Searching crystals of space group Pm-3m for a given effective electron mass

Task: search 14 crystals of space group Pm-3m for an effective electron mass of 0.439 mₑ within 0.020 mₑ, running GLLB-SC in GPAW for one candidate at a time. Structures: relaxed with PBEsol before the calculations reported here. From earlier calculations, the candidates have the following values of band gap.

```
candidate,band gap (eV)
Sr3CaS4,4.78
Mg3AsH3,4.41
Mg3CdO4,2.97
Mg3SbH3,3.70
Sr4TeS3,4.23
Na4Br3Cl,8.21
Ca3AsN,2.25
K3IO,4.41
Ca3SbN,1.64
Ba3CdF8,8.83
Ca3BiN,1.56
Ba3SrF8,12.06
Sr3PbSe4,2.20
BaSr3F8,12.16
```

Use the trend found earlier for crystals of space group Pm-3m: a larger band gap mostly means a larger effective electron mass.

The first candidate is Mg3SbH3, with an effective electron mass of 0.311 mₑ.

To bring the value up, we choose a larger band gap. Sr3CaS4 has 4.78 eV and gives 0.444 mₑ.

This is the crystal sought, found after two runs.